### A crystal with the wanted surface energy among films that contain manganese

The task here is to pick out, from 11 films that contain manganese, one with a surface energy of 0.20 J/m² to within 0.05 J/m². The surface energy is calculated one crystal after another, using PET-OMat-S in UPET 0.3.1.

Here is the mean nearest-neighbour distance for each candidate, taken from earlier calculations.

| candidate | crystal structure | film | mean nearest-neighbour distance (Å) |
|---|---|---|---|
| MnAlGe(001) | P4/nmm | 5.8 Å | 2.6199 |
| MnPtSb(110) | half-Heusler | 4.4 Å | 2.5696 |
| MnSi(001) | P2_13 | 9.1 Å | 2.3373 |
| LaMnRuSi2(100) | I-4m2 | 6.1 Å | 2.5418 |
| MnCo2Ge(110) | Heusler | 8.0 Å | 2.4274 |
| MnAlNi2(110) | Heusler | 8.1 Å | 2.4517 |
| Mn3Pt(0001) | P6_3/mmc | 8.0 Å | 2.4638 |
| NbMnB2(010) | Amm2 | 6.4 Å | 1.9653 |
| MnRh(110) | CsCl type | 4.2 Å | 2.5896 |
| MnAlNiPd(110) | P4mm | 4.2 Å | 2.4734 |
| Mn3Cd2Te5(11-20) | R3m | 4.5 Å | 2.7064 |

Past results on films that contain manganese point one way. A larger mean nearest-neighbour distance usually comes with a lower surface energy, and that helps decide what to try.

I started with MnRh(110), which gives a surface energy of 1.94 J/m².

That's too high, so next is a crystal with a larger mean nearest-neighbour distance: Mn3Cd2Te5(11-20), at 2.7064 Å. It gives 0.23 J/m².

This crystal fits the target of 0.20 J/m². The search ends here.